The task is to find the strain along [001] under uniaxial stress at which the density of BaZrIn6 (P4/mmm) reaches 7.253 g/cm³, within 0.004 g/cm³. Calculations with PET-MAD-S 1.6 in UPET answer it. Settings are fixed in advance. They are -1, 0, +1 and +2 %, and runs are possible at these only.

A first calculation at 0 % gives 7.306 g/cm³.

The value so far is too high. It is known that stretching a crystal usually lowers its density. The next setting is therefore +2 %. It gives 7.252 g/cm³.

The target is met. The search ends here, after two runs.